On the thickness of a film with (110) faces at which SrCl2 (fluorite) attains a set band gap

The search concerns SrCl2 (fluorite): which thickness of a film with (110) faces gives a band gap of 4.41 eV, within 0.01 eV? It is carried out with PBEsol in the unnamed plane-wave code. Calculations are possible at 7.3, 12.2, 17.1 and 22 Å and at no other setting.

A first run at 17.1 Å gives 4.66 eV. This lies above the target. For a second point, the run at 22 Å gives 4.68 eV. Since the last step led away from the target, the search turns back. At 12.2 Å, the result is 4.61 eV. The last step went the right way, but not far enough. Further on, 7.3 Å gives 4.41 eV. The target is reached within the tolerance, and the search is stopped.

For reference, the runs are tabulated below in the order in which they were made.

| thickness (Å) | band gap (eV) |
|---|---|
| 17.1 | 4.66 |
| 22 | 4.68 |
| 12.2 | 4.61 |
| 7.3 | 4.41 |